Matching a target effective hole mass within crystals that contain gallium

We are looking for a crystal among 10 crystals that contain gallium with an effective hole mass of 0.089 mₑ, give or take 0.010 mₑ. Each candidate is calculated in turn with r2SCAN in the unnamed plane-wave code. For each candidate, the band gap is already known from earlier calculations:

| candidate | structure | band gap (eV) |
|---|---|---|
| Ga2Cu2TeS3 | C2 | 0.975 |
| AlGa4Sb5 | I-4m2 | 0.632 |
| Y2Sc5GaN8 | P4/mmm | 0.565 |
| GaAgSnS4 | I-4 | 1.874 |
| AlGa2Sb2As | Imm2 | 0.994 |
| Y5GaN6 | P-6m2 | 1.377 |
| GaCuTeS | Cc | 0.923 |
| GaN | zinc blende | 2.169 |
| Ga5BP6 | Cm | 1.464 |
| Ga4SbAsP2 | Amm2 | 0.455 |

In earlier results for crystals that contain gallium, the crystals with a larger effective hole mass were mostly the ones with a larger band gap, so we use the band gap to guide the search.

Our first calculation is for Y5GaN6. The result is 0.353 mₑ. Too high, so the next candidate should have a smaller band gap. We take AlGa2Sb2As (0.994 eV) and get 0.135 mₑ. A linear estimate based on the last two results lands at a band gap of about 0.913 eV. The nearest remaining candidate, GaCuTeS (0.923 eV), gives 0.288 mₑ. The result for GaCuTeS went the wrong way, so the band gap alone does not decide it. We continue with the search. To bring the value down, we choose a crystal with a smaller band gap, namely AlGa4Sb5 (0.632 eV). The result is 0.089 mₑ. This crystal meets the target of 0.089 mₑ within the tolerance, and the search ends.